We seek the share of Se replaced by S for which the formation energy of GaAgHg2Se4 (I-42m) equals -0.445 eV/atom within 0.001 eV/atom. The calculations are done with HSE06 using VASP 6.6.1. Runs were possible only at the settings 0, 25, 50, 75 and 100 %.

A first calculation at 25 % returns -0.435 eV/atom. The value exceeds the target. A second run at 75 % is needed to find the direction. It yields -0.422 eV/atom.

Reversing direction, we run at 0 %. It returns -0.445 eV/atom. This is close enough to the target value of -0.445 eV/atom. The search therefore ends.

For reference, every run from this screening is given below. The rows follow the order of execution.

| share replaced (%) | formation energy (eV/atom) |
|---|---|
| 25 | -0.435 |
| 75 | -0.422 |
| 0 | -0.445 |